Target density for Ga3AlAs4 (Cm): search over biaxial strain in the (001) plane

The biaxial strain in the (001) plane is sought at which Ga3AlAs4 (Cm) has a density of 4.755 g/cm³, to within 0.005 g/cm³. The density is calculated with MACE-MPA-0 using MACE 0.3.16. Calculations are available only at the following settings: -1, -0.5, 0, +0.5 and +1 %.

The search starts at -1 %, with a result of 4.768 g/cm³.
It is known that stretching a crystal usually lowers its density. As the value was too high, the search moved to 0 %, and the result was 4.718 g/cm³.
Since the results at -1 % and 0 % bracket the target, a run is made at -0.5 %, which lies between them. It gives 4.743 g/cm³.
The target of 4.755 g/cm³ falls between the results for -1 % and -0.5 %, which are neighbouring settings. Both results miss it by more than the tolerance. The nearest is -0.5 %, which gives 4.743 g/cm³. On a straight line between the two, the target corresponds to roughly -0.74 %.

The following table summarizes every run described in the text, in the sequence in which it was performed.

```
strain (%)  density (g/cm³)
-1                    4.768
0                     4.718
-0.5                  4.743
```